Among 10 crystals that contain hafnium, we searched for one with a mean nearest-neighbour distance of 2.25 Å to within 0.03 Å. Each candidate was calculated in turn with PET-OMAD-S as implemented in UPET.

The following table lists the mean atomic mass, which is known for every candidate.

| candidate | structure | mean atomic mass (u) |
|---|---|---|
| Hf2TiNbN4 | Pmn2_1 | 69.22 |
| HfMoSi | P-62m | 100.84 |
| HfGe2N4 | Pm | 54.25 |
| ZrHfO4 | R-3m | 55.62 |
| HfGe2 | Fddd | 107.92 |
| Hf2W2PbS6 | P4/mmm | 102.20 |
| HfSi4C5 | P3m1 | 35.09 |
| Zr2Hf3N5 | R-3m | 78.80 |
| Hf5Si3 | P6_3/mcm | 122.09 |
| Hf2TaC3 | C2/m | 95.66 |

Earlier results for crystals that contain hafnium show that those with a higher mean atomic mass mostly have a larger mean nearest-neighbour distance. This trend guides the choice of candidates.

The first calculation, for HfGe2, gave 2.71 Å. To lower the result, the next candidate needed a lower mean atomic mass. Hf2TiNbN4, with 69.22 u, gave 2.17 Å. The last two results define a straight line that reaches the target at a mean atomic mass of about 74.95 u. The nearest remaining candidate, Zr2Hf3N5 with 78.80 u, gave 2.24 Å. It is therefore the crystal that was looked for. The search required three runs.